### Which biaxial strain in the (001) plane gives the wanted density for Mn2Au (Fmmm)

This search looks for the biaxial strain in the (001) plane that gives Mn2Au (Fmmm) a density of 11.84 g/cm³. The tolerance is 0.02 g/cm³. Each run uses PBEsol in VASP. Settings are fixed in advance. They are -1, 0, +1 and +2 %, and runs are possible at these only.

The first run is at 0 %. It gives 12.03 g/cm³. So far the result is too high. Since stretching a crystal usually lowers its density, the search moves to +1 %. That run gives 11.92 g/cm³.

A linear estimate from the last two runs points to about +1.7 %. The closest setting that can be used is +2 %. The result there is 11.83 g/cm³. The target is met. The search ends here, after three runs.